## Screening of crystals that contain molybdenum for a given Debye temperature

We ask which of 13 crystals that contain molybdenum has a Debye temperature of 430.8 K, within 10.0 K. We compute the Debye temperature for one candidate at a time with PBEsol in VASP 6.6.1. Earlier calculations give the mean nearest-neighbour distance of each candidate, as listed below.

\begin{tabular}{lrr}
\hline
candidate & structure & mean nearest-neighbour distance (Å) \\
\hline
MoC & rock salt & 2.165 \\
Co2RuMo & P4/mmm & 2.563 \\
TaW2Mo3 & P4/mmm & 2.728 \\
TaNbMoP3 & R3 & 2.486 \\
TaMoN2 & Pmm2 & 2.186 \\
Nb2Mo3N5 & P-6m2 & 2.178 \\
TiMo3 & P4/mmm & 2.701 \\
TiMoN & I4\_1md & 2.042 \\
NbMo2 & CdI2 type & 2.738 \\
TiRu6Mo & P4/mmm & 2.681 \\
Nb2MoB6 & R-3m & 1.969 \\
TaRhWMo & F-43m & 2.723 \\
Al5CuWMo & P4/mmm & 2.655 \\
\hline
\end{tabular}

Earlier results for crystals that contain molybdenum show that a larger mean nearest-neighbour distance mostly goes with a lower Debye temperature. This trend guides the choice of candidates.

We start with TaW2Mo3, which gives 400.2 K.

This falls short of the target. The next candidate has a smaller mean nearest-neighbour distance. We choose Al5CuWMo, with 2.655 Å, which yields 539.1 K.

Fitting a straight line to the last two results gives a mean nearest-neighbour distance of about 2.712 Å. Of the candidates left, TaRhWMo lies closest with 2.723 Å. The calculation returns 315.6 K.

A straight line through the last two results puts the target at a mean nearest-neighbour distance of about 2.688 Å. Among the remaining candidates, TiRu6Mo comes nearest, at 2.681 Å. It gives 496.5 K.

Since the value is above the target, we try TiMo3, with a larger mean nearest-neighbour distance of 2.701 Å. This gives 432.1 K.

With this result inside the tolerance, the search identifies this crystal and stops.